The task: find one of 11 crystals that contain indium whose Young's modulus is 127.63 GPa, within 8.00 GPa. We calculate candidates one by one with PET-OMat-S in UPET 0.3.1.

The table below shows the volume per atom for each candidate, taken from earlier calculations.

| candidate | volume per atom (Å³) |
|---|---|
| GaIn6SbAs6 (R3m) | 29.71 |
| Al2GaInSbAs3 (Pm) | 26.63 |
| ScInN2 (P2/m) | 12.29 |
| LuInCuAu (F-43m) | 19.12 |
| Al3InCu2 (Fmm2) | 16.19 |
| InAlN2 (P4/mmm) | 11.02 |
| InB2Sb3 (Imm2) | 23.11 |
| In3AsP2 (C222_1) | 27.47 |
| Al2In6PN7 (Cm) | 15.72 |
| GaInSb2 (C222) | 26.26 |
| InBAs2 (P-4m2) | 20.89 |

For crystals that contain indium, earlier results link the two properties: when the volume per atom is larger, the Young's modulus is mostly lower. We choose candidates with this in mind.

We start with LuInCuAu. The result is 70.81 GPa.

Below the target. Next comes Al2In6PN7, with a smaller volume per atom of 15.72 Å³. It gives 125.83 GPa.

This crystal meets the target. No further calculation is needed.